**Identification of a crystal of prescribed band gap among crystals that contain zinc**

The task is to find, among 12 crystals that contain zinc, one whose band gap equals 2.1 eV within 0.2 eV. Each candidate is calculated in turn with VASP 6.6.1 at the HSE06 level. Values of the volume per atom are available for all candidates from earlier calculations. They are set out in the following table.

| candidate | structure | volume per atom (Å³) |
|---|---|---|
| Zn3Cd2Se4S | R3m | 24.7 |
| CsZnP | P-6m2 | 28.6 |
| ZnS | P6_3mc | 19.9 |
| ZnPb4Te5 | C2/m | 32.7 |
| Sc4ZnAs4S | R3m | 26.8 |
| ZnIn2SeS3 | Cm | 25.1 |
| ZnCdPbSe3 | P3m1 | 30.0 |
| ZnS | R3m | 20.0 |
| Zn2SiO4 | I-42d | 11.5 |
| ZnSiBiSb | I2_12_12_1 | 28.9 |
| ZnBeS2 | I-42d | 16.9 |
| ZnCu2GeSe4 | I-42m | 22.1 |

For crystals that contain zinc, a smaller band gap has mostly been found together with a larger volume per atom in earlier results, and candidates are chosen on this basis. The first candidate is ZnPb4Te5, and its band gap comes out as 0.3 eV. Too low a value calls for a smaller volume per atom, and ZnIn2SeS3, with 25.1 Å³, is calculated next, yielding 2.3 eV. This is the crystal that was sought, and the search ends after two runs.